# Matching a target minimum optical phonon frequency within crystals of the CdI2 type

Among 10 crystals of the CdI2 type we look for a crystal whose minimum optical phonon frequency is 202.51 cm⁻¹ to within 3.00 cm⁻¹. Each candidate is calculated separately with HSE06, using the unnamed code.

Values of mean nearest-neighbour distance, known from earlier calculations, are as follows for each candidate.

| candidate | mean nearest-neighbour distance (Å) |
|---|---|
| Zr2N | 2.266 |
| Hf2N | 2.259 |
| Cu2Ir | 2.579 |
| Cu2Ru | 2.580 |
| Cu2Rh | 2.573 |
| Mo2C | 2.095 |
| BaPb2 | 3.241 |
| BaSn2 | 3.132 |
| BaGe2 | 2.845 |
| BaSi2 | 2.730 |

For crystals of the CdI2 type, earlier results suggest that a larger mean nearest-neighbour distance usually comes with a lower minimum optical phonon frequency, so the choice follows that trend.

1. First, Zr2N is calculated, with a minimum optical phonon frequency of 158.66 cm⁻¹.
2. The value is too low. Moving to a smaller mean nearest-neighbour distance, we calculate Mo2C, whose mean nearest-neighbour distance is 2.095 Å, and obtain 203.37 cm⁻¹.

Since this value is within the tolerance of the target, the crystal is the one sought, found after two runs.